At which biaxial strain in the (001) plane does Y2Re4SiGeC2 (Amm2) reach a volume per atom of 16.08 Å³, within 0.02 Å³? We determine this by SevenNet-0 calculations with SevenNet. Keep in mind that calculations are possible at 0, +0.8, +1.6 and +2.4 % and at no other settings.

We start at 0 % and obtain 15.98 Å³. Known from physics: stretching a crystal usually gives it more volume. With the current value too low, the search moves to +0.8 % and obtains 16.09 Å³. The target is reached within the tolerance after two runs, and the search is complete.